## Finding the pressure that gives FeSbO2F2 (C2/c) a target lattice parameter b

This workflow searches for the pressure that brings the lattice parameter b of FeSbO2F2 (C2/c) to 4.921 Å (tolerance 0.009 Å). Each run is a PBEsol calculation in Quantum ESPRESSO. No intermediate settings are available, as runs are limited to 0, 2, 4, 6 and 8 GPa.

At 8 GPa, the initial run yields 4.804 Å. At this point the result is too low. It is known that pressure usually shortens the lattice parameters, so the search moves to 4 GPa, obtaining 4.879 Å. Drawing a straight line through the two most recent points suggests about 1.8 GPa. The closest setting that can be used is 2 GPa, yielding 4.926 Å. This lies within the tolerance, so the search ends.